**The lattice parameter c of MoSi2 (I4/mmm) as a function of pressure**

The study seeks the pressure at which MoSi2 (I4/mmm) has a lattice parameter c of 7.7948 Å, within 0.0060 Å. We run LAK in VASP to find it. Runs are available at 0, 3, 6 and 12 GPa and at no other setting.

The search begins at 0 GPa, which gives 7.8502 Å. With the value too high, the study turns to the side that the physics favours, because pressure usually shortens the lattice parameters. It runs 6 GPa and obtains 7.7915 Å. The value is close enough to the target, so the search concludes after two runs.